# Matching a target band gap within crystals that contain aluminium

Candidates from 12 crystals that contain aluminium are calculated one by one with r2SCAN+rVV10 in VASP until one has a band gap of 1.4 eV within 0.1 eV. Before the calculations, each structure was relaxed with PBEsol. The table gives the known mean atomic mass of each candidate.

| candidate | mean atomic mass (u) |
|---|---|
| AlIn4P5 (R3m) | 64 |
| AlBiO3 (R3c) | 57 |
| YAl2Si2 (P-3m1) | 40 |
| AlNiCuMo (P4mm) | 61 |
| ZnAl4CdO8 (F-43m) | 30 |
| AlGa5N6 (P3m1) | 38 |
| NbAlRu2 (Heusler) | 81 |
| AlGa5As6 (P3m1) | 69 |
| AlGa2P3 (P3m1) | 43 |
| AlAg (R-3m) | 67 |
| GaAlN2 (R-3m) | 31 |
| SrAlGe (P-6m2) | 62 |

The choice uses the trend found earlier for crystals that contain aluminium: a higher mean atomic mass mostly comes with a smaller band gap.

First, AlBiO3 is calculated, giving 3.3 eV. This is too high, so a crystal with a higher mean atomic mass follows: NbAlRu2 (81 u), which gives 0.0 eV. The straight line through the last two results reaches the target near a mean atomic mass of 71 u. The nearest candidate left is AlGa5As6 (69 u), with 1.0 eV. From the last two results, a straight line suggests a mean atomic mass of about 64 u. AlIn4P5, with 64 u, is nearest among the rest and gives 1.4 eV. The search therefore ends here, with this crystal as the one sought.